### Search over strain along [100] under uniaxial stress for a prescribed uniaxial stress in BaHfGe2Cl (Cc)

Target: a uniaxial stress of -0.638 GPa (tolerance 0.100 GPa) for BaHfGe2Cl (Cc), adjusted through the strain along [100] under uniaxial stress. Method: r2SCAN, GPAW 26.7.0. Calculations are available only at -2.4, -1.2, +1.2 and +2.4 %.

At -2.4 %, the first calculation yields -1.386 GPa.

The value obtained so far is too low, and more stretching needs more tensile stress. The search therefore moved to -1.2 %, where the result is -0.703 GPa. The result agrees with the target of -0.638 GPa within the tolerance, so no further runs were made.